We look among 11 crystals of three elements for one with a minimum direct gap of 3.268 eV, within 0.100 eV. The candidates are calculated one after the other with HSE06@PBE, using GPAW 26.7.0. The geometries were not relaxed with the method used here but beforehand with r2SCAN+D3(BJ). The candidates, with their known mean atomic mass, are listed in the following table.

```
candidate,mean atomic mass (u)
CdH2O2 (P-3m1),29.28
Al2Ge4O11 (P-1),30.62
InSbSe3 (R3m),94.70
Sb4Te5Se (Cm),120.40
AgNO2 (Imm2),38.47
WMoSe4 (Pmmn),99.28
Zr2Hf3S10 (C2/m),69.23
ZnH2O2 (P-3m1),19.88
ZrSnSe4 (P-3m1),87.64
B3PN2 (Amm2),15.24
W2SeS3 (Pmm2),90.47
```

Within crystals of three elements, earlier calculations suggest that a higher mean atomic mass usually comes with a smaller minimum direct gap. That tendency guides which candidate is tried next.

We start with CdH2O2. Its minimum direct gap is 3.733 eV. Since the value exceeds the target, the next candidate should have a higher mean atomic mass. This is AgNO2, at 38.47 u, which yields 3.292 eV. The result fits the target, so this is the crystal in question. In all, two runs were made.